At which biaxial strain in the (001) plane does the volume per atom of Mg2ZnCdO4 (Amm2) come to 13.1 Å³, within 0.1 Å³? Calculations with PBEsol in VASP 6.6.1 answer this. Runs are available only at the following settings: -2.4, -1.2, 0, +1.2 and +2.4 %.

At 0 %, the starting point, the result is 13.5 Å³.

At this point the value is too high. We know that stretching a crystal usually gives it more volume. Following that, the next choice is -2.4 %, and the result is 13.1 Å³.

This result is close enough to the target of 13.1 Å³, and the search stops after two runs.